### Determination of the biaxial strain in its plane at which MnPbI2Cl2 (single layer) reaches a target ionisation energy

Target: ionisation energy of MnPbI2Cl2 (single layer) equal to 5.73 eV, tolerance 0.01 eV. Variable: biaxial strain in its plane. Method: revPBE. Program: GPAW 26.7.0 with local orbitals. Structures used in these calculations had been relaxed with PBEsol. Runs are available only at the following settings: 0, +1.2, +2.4 and +4.8 %.

Starting at +2.4 %, the result is 5.66 eV.

The value is too low, and the direction of change is not yet known. A second run at 0 % gives 5.60 eV.

The last two results, joined by a straight line, put the target near +5.2 %. The run is made at +4.8 %, the closest available setting, and gives 5.72 eV.

This meets the target within the tolerance, which concludes the search.